### A numerical search through crystals that contain titanium for a wanted elastic constant C11

Using SevenNet 0.13.0 with SevenNet-l3i5, I determine which of 8 crystals that contain titanium has an elastic constant C11 of 210.03 GPa, to within 3.00 GPa, by calculating one candidate after another.

Earlier calculations give the following volume per atom for the candidates.

```
candidate   structure  volume per atom (Å³)
HfTi2CN2         I4mm                  10.7
TiIrO3            R3c                  10.8
ScTiRuBiO6         R3                  12.5
ZrTiCo2O6          R3                  11.3
TiAl3Ni3W         R3m                  13.4
TiPd4Ge         P-6m2                  15.4
TiAlCoPt         P4mm                  13.9
Ti2MnCo        P4/mmm                  13.2
```

In earlier results for crystals that contain titanium, the ones with a larger volume per atom have mostly shown a lower elastic constant C11. This guides which candidate I try next. The first candidate is TiIrO3, which gives 229.13 GPa. The last value is too high. I continue with ZrTiCo2O6, whose volume per atom of 11.3 Å³ is larger, and get 249.33 GPa. For ZrTiCo2O6, the value went the wrong way, contrary to the rule of thumb, so the volume per atom does not decide everything. I go on. With the result above the target, I go to a larger volume per atom and calculate ScTiRuBiO6 (12.5 Å³). It gives 209.05 GPa. This is the crystal sought. The search is complete.